**Search over pressure for a given lattice parameter a of Si3SnC4 (P-43m)**

This search determines the pressure that gives Si3SnC4 (P-43m) a lattice parameter a of 4.467 Å within 0.004 Å. Each run is a PBEsol calculation in Quantum ESPRESSO. Only the following settings can be computed: 0, 4, 8 and 12 GPa.

The first run, at 0 GPa, gives 4.521 Å.

The last result is too high. Given that pressure usually shortens the lattice parameters, the search moves to 4 GPa. This setting yields 4.492 Å.

The linear estimate from the last two runs is about 7.4 GPa. The closest setting that can be run is 8 GPa, and it gives 4.465 Å.

This meets the target: at 8 GPa, the result is 4.465 Å, after three runs in total.